We ask at which share of Zn replaced by Cd the lattice parameter a of MgZn3O4 (Pm) reaches 6.0849 Å, within 0.0200 Å, and answer this with MACE-MPA-0+D3(BJ) calculations in MACE. Calculations are available only at the following settings: 0, 16.7, 50, 83.3 and 100 %.

We begin at 50 %, where the calculation yields 5.8643 Å. The value is too low, but with only one point the direction is unclear. A run at 100 % gives 6.0875 Å. The value falls within the tolerance, and the search stops here, having used two runs. To reach exactly 6.0849 Å, an interpolation between the runs suggests a setting of about 99.4 %.